For LaS (rock salt), which share of La replaced by Lu gives a density of 8.142 g/cm³? Within 0.200 g/cm³ is close enough. Calculations with PBEsol in VASP will tell. Only a fixed set of settings is allowed: 0, 25, 50, 75 and 100 %.

Run one, at 100 %, returns 9.163 g/cm³. Starting at an extreme setting gave a value that was too high. Only one direction is now open. The next run uses 50 % and returns 7.190 g/cm³. From the last two runs, a linear estimate gives roughly 74 %. The closest setting we can use is 75 %. There the value is 8.075 g/cm³. The target is met, so the search finishes.